The aim is to find, among 13 crystals that contain nitrogen, one whose density equals 14.64 g/cm³ within 0.40 g/cm³. Candidates are calculated one at a time with rev-vdW-DF2, using CP2K 2026.2. The mean atomic mass of each candidate is already known and is listed below.

```
candidate,structure,mean atomic mass (u)
NbW2CN2,Cm,83.44
ZrTiN2,P4/mmm,41.78
YAlN2,R-3m,35.98
ZrHfN2,I4_1/amd,74.43
TiTaCN,R3m,63.71
TiTaWN3,Pm,75.78
ScN,WC type,29.48
WN,NiAs type,98.92
SrZn2N2,P2/m,49.28
HfWN2,Cm,97.59
Hf2CN,R-3m,95.75
Ta2Nb3WC3N3,P31m,75.21
YAlGaN3,P2_1,37.94
```

Earlier results for crystals that contain nitrogen link a higher mean atomic mass to a higher density in most cases, and the candidates are chosen accordingly.

The first candidate is NbW2CN2, with a calculated density of 13.25 g/cm³. Since the result falls short of the target, the next candidate has a higher mean atomic mass. This is HfWN2 (97.59 u), which gives 14.89 g/cm³. HfWN2 gives 14.89 g/cm³, which meets the target, and the search ends.